Using MACE and MACE-MPA-0, the Debye temperature of 10 crystals that contain hafnium is calculated one candidate at a time until a value of 455.9 K within 10.0 K is found. For every candidate, the mean atomic mass is available in advance, as listed here.

| candidate | mean atomic mass (u) |
|---|---|
| Zr4Hf2C3N3 (Cm) | 66.7 |
| Zr2HfTa5Si4 (Cmm2) | 114.8 |
| HfVP2 (Imm2) | 72.8 |
| Hf12CoAgBi4 (P-62m) | 174.7 |
| HfTiV2O8 (P1) | 38.0 |
| Hf2Ti3C2N3 (Imm2) | 56.7 |
| HfWSi4 (F222) | 79.1 |
| Ba3Zr2HfO9 (P-3m1) | 61.1 |
| Zr3HfSi4 (Pm) | 70.6 |
| Hf2AlSi2 (Immm) | 88.0 |

Among crystals that contain hafnium, a higher mean atomic mass has mostly gone with a lower Debye temperature in earlier results. The choice of candidate is guided by this. The first candidate is Hf2Ti3C2N3, with a calculated Debye temperature of 676.4 K. As the last value lies above the target, Zr2HfTa5Si4, with a higher mean atomic mass of 114.8 u, follows. It yields 374.8 K. A linear estimate from the last two results places the target at a mean atomic mass near 99.2 u. The closest remaining candidate is Hf2AlSi2, at 88.0 u, which yields 406.6 K. As the last value lies below the target, HfVP2, with a lower mean atomic mass of 72.8 u, follows. It yields 450.4 K. This result is close enough to 455.9 K, and the crystal is taken as the one sought. In total, four runs were made.